The thickness of a film with (101) faces at which the density of states near the Fermi level of VO2 (P4_2/mnm) comes to 0.237 states/eV per atom, within 0.008 states/eV per atom, is sought. Calculations were performed with PBEsol in the unnamed plane-wave code. No settings other than 4.8, 7.2, 9.5 and 11.9 Å were considered in the calculations.

The search is started at 9.5 Å, where 0.373 states/eV per atom is obtained. The value is too high. Since one run does not show which way to go, a second run is made at 11.9 Å. It gives 0.394 states/eV per atom. As the last step led away from the target, 4.8 Å is tried instead, on the other side, giving 0.234 states/eV per atom. This value lies within the tolerance, so the search was concluded after three runs.

The following table lists every run described above, in the order of execution.

```
thickness (Å)  DOS within 0.2 eV of the Fermi level (states/eV per atom)
9.5                                                                0.373
11.9                                                               0.394
4.8                                                                0.234
```